### Identifying, among crystals that contain hafnium, a crystal with the required shear modulus

The question is which of 12 crystals that contain hafnium has a shear modulus of 143 GPa, to within 5 GPa. The shear modulus is calculated for one candidate at a time with UPET at the PET-OMAD-S level.

For each candidate the volume per atom has been computed before, and the results are set out here.

| candidate | structure | volume per atom (Å³) |
|---|---|---|
| Hf2Ni2GeSn | P-4m2 | 17.310 |
| Zr3Hf2TiN6 | P3m1 | 11.248 |
| HfTi3C4 | P-43m | 13.523 |
| ZrHfN2 | P4/mmm | 11.566 |
| Hf2TaC3 | I4/mmm | 11.733 |
| HfTaWN3 | P3m1 | 10.551 |
| HfGeSe | P4/nmm | 18.320 |
| Hf6TaWC8 | I4/mmm | 11.748 |
| HfTiC2 | Pmmn | 11.122 |
| Hf2TaC2N | P3m1 | 11.541 |
| HfPd2PtGe2 | P2/m | 15.873 |
| HfTiSi4N8 | Pm | 11.815 |

Earlier results for crystals that contain hafnium show that those with a larger volume per atom mostly have a lower shear modulus, and this guides the choice of candidate. The calculation for Hf2TaC2N, the first candidate, yields 166 GPa. This is too high, so a crystal with a larger volume per atom is taken next: HfTi3C4, whose volume per atom is 13.523 Å³. It gives 47 GPa. The two most recent results, taken as lying on a straight line, indicate a volume per atom of approximately 11.924 Å³. HfTiSi4N8, with 11.815 Å³, is closest to this and yields 72 GPa. The value lies below the target, and ZrHfN2, whose volume per atom of 11.566 Å³ is smaller, is tried next. The result is 146 GPa. This is the crystal that was sought, and the search ends after four runs.